The search covers 10 crystals of space group P-3m1 and seeks an effective electron mass of 0.47 mₑ, within 0.01 mₑ. Each step is one PBEsol calculation in SIESTA.

The band gap of each candidate is known from earlier calculations and listed below.

| candidate | band gap (eV) |
|---|---|
| Cs2AlCuCl6 | 2.43 |
| Y2SeO2 | 2.05 |
| Sr2CaO3 | 3.19 |
| Mg3Te2Se | 0.46 |
| Mg2ZnO3 | 3.06 |
| YScIn2O6 | 1.96 |
| SnSiO4 | 1.23 |
| Cs3As2Cl9 | 2.27 |
| MgPb2SeS2 | 0.38 |
| Sc3C2Cl | 0.38 |

In earlier results for crystals of space group P-3m1, band gaps and effective electron masses mostly rise together. A larger band gap thus suggests a larger effective electron mass.

For MgPb2SeS2, the first candidate, the effective electron mass is 0.25 mₑ. To raise the result, the next crystal has a larger band gap: Cs3As2Cl9, 2.27 eV, giving 0.47 mₑ. With this result the target 0.47 mₑ is met, and this crystal is the answer.